# Selecting among silver-doped crystals by substitution energy

The search looks among 13 silver-doped crystals for one with a substitution energy of 6.371 eV, within 0.300 eV. Candidates are calculated one by one with PET-OMat-S in UPET 0.3.1.

Earlier calculations give the distance to the site's neighbours for every candidate, as listed below.

| candidate | crystal structure | defect | mean distance to neighbours (Å) |
|---|---|---|---|
| CuPd | CsCl type | Ag-doped, cell of 32 atoms | 2.692 |
| MgPbSe2 | R-3m | Ag-doped, cell of 28 atoms | 2.891 |
| Pd2Si | P-62m | Ag-doped, cell of 27 atoms | 2.561 |
| CaMgF4 | Cmmm | Ag-doped, cell of 24 atoms | 2.305 |
| ZnCdO2 | P3m1 | Ag-doped, cell of 36 atoms | 2.267 |
| MgZn2CdO4 | Amm2 | Ag-doped, cell of 32 atoms | 2.253 |
| ZnCdSeS | Pmm2 | Ag-doped, cell of 32 atoms | 2.591 |
| ZnAl | WC type | Ag-doped, cell of 36 atoms | 2.858 |
| Mg2GeO4 | spinel | Ag-doped, cell of 56 atoms | 2.239 |
| HfTiC2 | R-3m | Ag-doped, cell of 28 atoms | 2.317 |
| Mg14ZnGa | Amm2 | Ag-doped, cell of 32 atoms | 3.072 |
| Cu2HgSiTe4 | I-42m | Ag-doped, cell of 40 atoms | 2.800 |
| CdSe | rock salt | Ag-doped, cell of 32 atoms | 2.880 |

For silver-doped crystals, earlier results link the distance to the site's neighbours to the substitution energy: where the distance to the site's neighbours is larger, the substitution energy is mostly lower. The choice of candidates follows this. A first calculation for Ag-doped ZnCdO2 yields 2.584 eV. Since the value is below the target, Ag-doped Mg2GeO4 is chosen for its smaller distance to the site's neighbours of 2.239 Å. Its result is 6.530 eV. This is the crystal that was looked for, and the search ends.